The aim of this numerical experiment is to find the biaxial strain in the (001) plane at which the density of GaIn3P4 (Amm2) reaches 4.41 g/cm³, within 0.01 g/cm³, using PET-OMat-S calculations in UPET. Within the present set of calculations, the setting can take only the values 0, +0.75, +1.5 and +2.25 %, and values in between are not accessible.

The first run, at 0 %, gives 4.46 g/cm³. As the current result is too high and stretching a crystal usually lowers its density, the search continues on the side this indicates, with +0.75 %. That run gives 4.43 g/cm³. A straight line through the last two runs reaches the target at about +1.25 %. The nearest available setting is +1.5 %, and there the calculation gives 4.40 g/cm³. This lies within the tolerance around the target of 4.41 g/cm³, so the search ends here after three runs.